Using CHGNet 0.3.0 in the chgnet package, we search 10 films that contain lithium for one with a surface energy of 0.301 J/m², allowing a deviation of 0.030 J/m². Candidates are calculated one at a time. The table below collects the mean nearest-neighbour distance of the candidates, taken from earlier calculations.

| candidate | crystal structure | film | mean nearest-neighbour distance (Å) |
|---|---|---|---|
| LiTaO3(11-20) | R3c | 7.7 Å | 1.92 |
| LiScS2(11-20) | P-6m2 | 4.3 Å | 2.47 |
| LiCoO2(11-20) | R-3m | 7.1 Å | 1.92 |
| LiGaTe2(110) | I-42d | 9.1 Å | 2.61 |
| Li3PS4(100) | I-42m | 8.3 Å | 2.16 |
| Li2VAlO4(100) | Pmmn | 8.1 Å | 1.88 |
| Li2PdO2(010) | Immm | 5.7 Å | 1.97 |
| LiAlO2(11-20) | R-3m | 5.6 Å | 1.86 |
| LiNbS2(11-20) | P6_3/mmc | 6.7 Å | 2.45 |
| Li2TiCoO4(010) | C2/m | 5.9 Å | 1.92 |

The choice of candidate is guided by earlier results for films that contain lithium, in which a larger mean nearest-neighbour distance mostly came with a lower surface energy.

The first candidate is LiGaTe2(110), with a surface energy of 0.177 J/m². That is too low. Moving to a smaller mean nearest-neighbour distance, we take LiNbS2(11-20), whose mean nearest-neighbour distance is 2.45 Å. Its result is 0.831 J/m². That is too high. Moving to a larger mean nearest-neighbour distance, we take LiScS2(11-20), whose mean nearest-neighbour distance is 2.47 Å. Its result is 0.318 J/m². That is close enough to 0.301 J/m², and the search among the crystals is complete.